Calculations with AM05 in SIESTA serve to find the biaxial strain in the (001) plane at which the Fermi velocity of CoNiPt2 (Pmmm) equals 3.099 ×10⁵ m/s within 0.008 ×10⁵ m/s. The geometries come from an earlier relaxation with PBEsol. Calculations are available only at -4.5, -3, -1.5 and 0 %.

Starting at 0 %, the result is 3.127 ×10⁵ m/s. The value from the first run, made at an extreme setting, exceeds the target. With the search thus confined to one side, −3 % follows and gives 3.040 ×10⁵ m/s. A straight line through the last two runs reaches the target at about −1.0 %. The nearest available setting, −1.5 %, gives 3.096 ×10⁵ m/s. The result meets the target of 3.099 ×10⁵ m/s within the tolerance, so the search stops here.